**Which of the crystals of space group Pm has the target volume per atom?**

The aim is to find, among 11 crystals of space group Pm, one whose volume per atom is 25.22 Å³ to within 0.60 Å³. Each candidate is calculated in turn with PBEsol, using VASP 6.6.1.

The mean atomic mass of each candidate is known beforehand and is shown below.

```
candidate	mean atomic mass (u)
In3Ni4Si3	66
VCo4Ni3Si4	48
Sn2Pb2SeS3	103
CdHgTeSe	130
CoNi5Ir2Si8	60
Zr2CoNiSi4	52
SiGe5Sn2	79
CdPbS2O6	48
Ga2In3Tl3C6	84
Fe3PtB4	51
Zn3CdS4	55
```

Among crystals of space group Pm, a higher mean atomic mass has mostly gone with a larger volume per atom in earlier results. We use that to guide the choice.

1. First up is In3Ni4Si3, with a volume per atom of 14.89 Å³.
2. Below the target. Sn2Pb2SeS3 has a higher mean atomic mass, 103 u, and gives 25.33 Å³.

This crystal meets the requirement, which finishes the search after two runs.